This section reports on a search among 9 crystals of four elements for one with a longitudinal speed of sound of 2.279 km/s, with a tolerance of 0.100 km/s. Each candidate is calculated in turn with SevenNet-l3i5 in SevenNet 0.13.0.

Earlier calculations give the following values of the volume per atom for the candidates.

| candidate | structure | volume per atom (Å³) |
|---|---|---|
| Sc2GeTe2Se2 | R-3m | 29.8 |
| BaSc2Si2O8 | P-3 | 17.1 |
| Ga2InAs2N | P3m1 | 21.1 |
| Mg6TeSO12 | R-3 | 10.7 |
| Zn3Cd2Se2S3 | R3m | 24.0 |
| NaLaZr2O6 | P4/mmm | 14.4 |
| HfFeNiSi2 | Cccm | 13.7 |
| CoNi2Sn2S2 | C2/m | 16.4 |
| Ti2MnCdO6 | R-3 | 11.7 |

For crystals of four elements, a larger volume per atom has mostly been accompanied by a lower longitudinal speed of sound in earlier results. This relation is used to direct the search.

The first candidate is Zn3Cd2Se2S3, whose longitudinal speed of sound comes out as 4.164 km/s. Because the result is too high, a candidate with a larger volume per atom followed, namely Sc2GeTe2Se2 with 29.8 Å³. The calculated value is 2.229 km/s. The result matches the target of 2.279 km/s, so this is the crystal that was looked for.